We search 12 crystals of space group P4mm for one with an effective electron mass of 0.55 mₑ (to within 0.02 mₑ), calculating candidates one by one with r2SCAN in VASP. The table below lists the minimum direct gap for every candidate, taken from earlier calculations.

| candidate | minimum direct gap (eV) |
|---|---|
| BaTiO3 | 2.614 |
| CsTlICl | 3.069 |
| SrMg2AsP | 2.093 |
| K2Cu2TeSe | 0.929 |
| ZrHfGe2O6 | 2.182 |
| BaZr2PbO6 | 4.012 |
| CaHfPb2O6 | 2.118 |
| Ti2SnPb3O9 | 2.469 |
| BaSrTi2O6 | 2.619 |
| SrCd2AsP | 1.094 |
| GeSnTeSe | 0.441 |
| ZrTiGe2O6 | 2.816 |

In earlier results for crystals of space group P4mm, candidates with a larger minimum direct gap were mostly those with a larger effective electron mass. This informs which one we try next. Starting with GeSnTeSe, we obtain an effective electron mass of 0.21 mₑ. The result is below the target. Next is CaHfPb2O6, with a larger minimum direct gap of 2.118 eV, giving 0.28 mₑ. Since the value falls short, we try BaZr2PbO6, whose minimum direct gap is larger at 4.012 eV. It gives 0.54 mₑ. That matches the target of 0.55 mₑ, so this is the crystal sought.